SnSe (single layer): the biaxial strain in its plane is sought at which the ionisation energy equals 4.39 eV within 0.01 eV. Runs use HSE06@PBE in GPAW. Before these calculations, all structures had been relaxed with PBE. The available settings are limited to -0.75, 0, +0.75 and +1.5 %.

Starting at 0 %, the calculation gives 4.49 eV.

The result exceeds the target, but one point does not fix the direction. Second run at +1.5 %: 4.68 eV.

A straight line through the last two runs reaches the target at about -0.79 %. The nearest available setting, -0.75 %, gives 4.39 eV.

The target is 4.39 eV, and this result is within tolerance. The search ends after three runs.